Which biaxial strain in the (001) plane brings the mean nearest-neighbour distance of HfTi3O8 (Cm) to 1.850 Å, within 0.001 Å? Calculations with PBEsol in VASP can answer this. Runs are possible at -3.6, -2.4, -1.2 and 0 % and at no other settings.

At 0 %, the calculation gives 1.877 Å.

Because stretching a crystal usually moves its atoms apart, and the current value is too high, the appropriate next step is −1.2 %. The run there gives 1.867 Å.

A straight line through the last two runs reaches the target at about −3.2 %. The nearest available setting is −3.6 %, which gave 1.850 Å.

This lies within the tolerance, so the search ends here.